At what biaxial strain in the (0001) plane does the mean nearest-neighbour distance of Al5As4P (R3m) come to 2.447 Å, give or take 0.001 Å? This search answers the question with vdW-DF-cx calculations run in SIESTA. Runs are available at -1, -0.5, 0, +0.5 and +1 % and at no other settings.

Starting at +0.5 %, we get a result of 2.454 Å. The value obtained so far is too high. Since stretching a crystal usually moves its atoms apart, the next run uses -0.5 %, which gives 2.441 Å. From the last two results, a linear estimate places the target at roughly -0.04 %. The run at 0 %, the nearest available setting, yields 2.447 Å. With this result inside the tolerance, we stop after three runs.